We look for a crystal with a maximum zone-centre phonon frequency without LO shift of 281.8 cm⁻¹, allowing 10.0 cm⁻¹, among 10 crystals of three elements. One candidate at a time is calculated with MACE-MPA-0 in MACE 0.3.16.

The following table gives the known mean atomic mass of every candidate.

```
candidate	mean atomic mass (u)
CoPdSn4 (P4/mmm)	107
GaIn2Sb3 (I-4m2)	111
TiTaSi (Ima2)	86
NiPtRu2 (Cm)	114
Ti3Al2Mo (P-3m1)	49
MgCu4O5 (R3m)	36
ZrMoSi4 (F222)	50
In2SbP (R3m)	96
TiVSi2 (Pmm2)	39
Si3Se2O4 (C2)	34
```

Within crystals of three elements, the maximum zone-centre phonon frequency without LO shift has mostly been lower where the mean atomic mass is higher, according to earlier results. This rule, limited to crystals of three elements, steers the choice of candidates.

The search starts with Si3Se2O4, which gives 1066.5 cm⁻¹. That is too high, so the next candidate has a higher mean atomic mass: NiPtRu2, with 114 u. It gives 198.4 cm⁻¹. The last two points, on a straight line, reach the target at a mean atomic mass near 106 u. The nearest candidate still untried is CoPdSn4 (107 u), which gives 177.3 cm⁻¹. Contrary to the rule of thumb, CoPdSn4 takes the value further from the target. Clearly the mean atomic mass is not the only factor, and we go on. Since the result lies below the target, we turn to a crystal with a lower mean atomic mass. This is TiTaSi, at 86 u, and it gives 342.7 cm⁻¹. A linear estimate through the last two results gives a mean atomic mass of about 94 u. Next is In2SbP, with 96 u, the closest among the remaining candidates. The result is 277.4 cm⁻¹. The search ends with In2SbP, whose value of 277.4 cm⁻¹ meets the target of 281.8 cm⁻¹. It took five runs.